Calculations with PBE in CP2K were used to determine at which biaxial strain in the (010) plane the minimum optical phonon frequency of WMo (Cmmm) comes to 146.66 cm⁻¹, within 1.00 cm⁻¹. Runs are available at -1.5, -0.75, 0, +0.75 and +1.5 % and at no other settings, which means the setting in question can only be one of these.

The first run, at 0 %, gives 139.37 cm⁻¹. As the result is too low and the direction of change is not yet known, the next run is placed at -1.5 %, which yields 153.67 cm⁻¹. A straight line through the last two runs reaches the target at about -0.76 %, so the nearest available setting, -0.75 %, is taken next and gives 146.35 cm⁻¹. This satisfies the tolerance, and the search is complete.

The table below lists every run described above, in the order in which it was carried out.

| strain (%) | min. optical phonon at Γ (cm⁻¹) |
|---|---|
| 0 | 139.37 |
| -1.5 | 153.67 |
| -0.75 | 146.35 |